### Locating the strain along [001] under uniaxial stress at which YSc6InN8 (C2/m) attains a required volume per atom

This section describes a search for the strain along [001] under uniaxial stress at which the calculated volume per atom of YSc6InN8 (C2/m) equals 12.201 Å³ within 0.006 Å³. All runs used SevenNet-0 as implemented in SevenNet. Runs are available at 0, +0.8, +1.6 and +2.4 % and at no other settings.

A calculation at 0 % gives a value of 12.120 Å³.

Because stretching a crystal usually gives it more volume, a result that is too low points towards +0.8 %. The calculation at that setting gives 12.159 Å³.

A linear estimate based on the last two points places the target near +1.66 %. We therefore ran at +1.6 %, the closest setting available, and obtained 12.199 Å³.

This lies within the tolerance, and the search ends here.